It was to be found at which strain along [001] under uniaxial stress the density of Al3Ga3As5N (Pm) comes to 4.602 g/cm³, within 0.004 g/cm³. For this, calculations were run with PBEsol in VASP 6.6.1. Runs can only be carried out at the following settings: -2.4, -1.2, 0, +1.2 and +2.4 %.

A value of 4.635 g/cm³ was obtained from the first run, at 0 %. It is known that stretching a crystal usually lowers its density. With the current value too high, the search was therefore moved to +1.2 %, where 4.611 g/cm³ was found. The step brought the value closer, but not close enough, so +2.4 % was tried next, further in the same direction. It gave 4.590 g/cm³. No setting was found that meets the tolerance. The target of 4.602 g/cm³ lies between the results for the neighbouring settings +1.2 % and +2.4 %, but neither is close enough. The closest is +1.2 %, with 4.611 g/cm³. A straight line between the two results reaches the target at about +1.7 %.